We sought, among 10 crystals that contain magnesium, a crystal with an effective hole mass of 0.30 mₑ to within 0.04 mₑ. Candidates were calculated one after another with r2SCAN using VASP 6.6.1.

The following table gives the band gap of the candidates, taken from earlier calculations.

| candidate | structure | band gap (eV) |
|---|---|---|
| Mg5TeSe2S2 | Cm | 2.34 |
| MgZnCd2Se4 | Imm2 | 1.55 |
| MgHgTe2 | P3m1 | 0.61 |
| Mg2CdHgSeS3 | Amm2 | 1.56 |
| Mg7Te5SeS | Cm | 2.71 |
| Na3YMgSe4 | P-43m | 2.75 |
| MgCd5SeS5 | Cm | 1.74 |
| Mg6SiTe2C | Fm-3m | 1.17 |
| MgCuP | P4/nmm | 0.42 |
| MgVS2 | C2/m | 1.20 |

Among crystals that contain magnesium, a larger band gap has mostly been found together with a larger effective hole mass in earlier results, and the selection of candidates was guided accordingly.

We began with Mg7Te5SeS, for which the effective hole mass is 0.72 mₑ. To lower the result, we selected a crystal with a smaller band gap: MgCd5SeS5, at 1.74 eV. Its calculation yields 0.49 mₑ. Linear estimation from the two most recent results points to a band gap of about 0.94 eV. Among the remaining crystals, Mg6SiTe2C, with 1.17 eV, is closest and gave 0.29 mₑ. The result lies within the tolerance, and this crystal is therefore the one sought.